Using PBE in VASP, candidates from 14 crystals of space group C2 are calculated one after the other until one has a minimum direct gap within 0.20 eV of 2.31 eV.

Formation energies for each candidate, from earlier calculations:

```
candidate      formation energy (eV/atom)
Ga6AsP5                             -0.41
YAlSi2O7                            -3.03
ZnHg2S3                             -0.29
Al3As2PO12                          -2.21
Na2AlInSi4O12                       -2.56
In2AsPO8                            -1.58
Mg2Se3C2O3                          -0.96
Zr3Si3N8                            -1.14
MgHfTa2O8                           -2.98
ZrSnSe2S2                           -0.70
MgHg3Ge2Se8                         -0.37
LuB3O6                              -2.78
Li2HfWO6                            -2.57
ZnGa4HgS8                           -0.62
```

Earlier results for crystals of space group C2 show that those with a higher formation energy mostly have a smaller minimum direct gap. This guides the choice among the candidates. For ZnHg2S3, the first candidate, the calculated minimum direct gap is 1.59 eV. Too low. Next is ZnGa4HgS8, which has a lower formation energy (-0.62 eV/atom), giving 1.64 eV. With the value too low, Zr3Si3N8 comes next for its lower formation energy of -1.14 eV/atom, and it gives 1.62 eV. The result for Zr3Si3N8 moved away from the target, against the rule of thumb, so formation energy is not all that counts. The search goes on. With the value too low, Al3As2PO12 comes next for its lower formation energy of -2.21 eV/atom, and it gives 4.15 eV. The two most recent results, joined by a straight line, point to a formation energy of roughly -1.43 eV/atom. In2AsPO8, with -1.58 eV/atom, is the nearest remaining candidate, and its calculation gave 2.47 eV. Close enough to 2.31 eV. This crystal is the one, found after five runs.